**Cd2TeSe (R3m): determination of the thickness of a film with (11-20) faces that yields a target electron affinity**

It is to be determined at which thickness of a film with (11-20) faces the electron affinity of Cd2TeSe (R3m) reaches 4.0 eV, within 0.1 eV. This is answered by calculations with PBEsol in VASP. Runs are possible at the following settings only: 4.5, 6.7, 8.9 and 11.1 Å.

The initial setting is 11.1 Å, for which the calculation gives 4.3 eV. Because the first run was placed at the end of the available range and its value was too high, the search is restricted to the settings on one side. The next run uses 8.9 Å, and 4.2 eV is obtained. The last step went in the right direction but not far enough, so the next run is made further on, at 4.5 Å. It gives 3.6 eV. The runs at 4.5 Å and 8.9 Å lie on either side of the target, so an intermediate setting of 6.7 Å is used. This gives 4.0 eV. This result is accepted as within the tolerance, and the search is concluded.